Tuning the band gap of PdPtSe2S2 (single layer) by strain along a shortest lattice vector under uniaxial stress

This search concerned the strain along a shortest lattice vector under uniaxial stress needed for PdPtSe2S2 (single layer) to reach a band gap of 1.21 eV, within 0.01 eV. The band gap was calculated with PBE, using GPAW 26.7.0. Runs were possible at 0, +0.5, +1 and +1.5 % and at no intermediate or further settings.

At 0 %, the first run gave 1.30 eV. At the outermost setting the value was too high. This left the settings on one side only, and of these +1 % was taken next. It gave 1.24 eV. A linear estimate from the last two runs put the target at about +1.50 %, so the next run was made at the nearest available setting, +1.5 %. It gave 1.21 eV. This was within the tolerance, and the search ended there.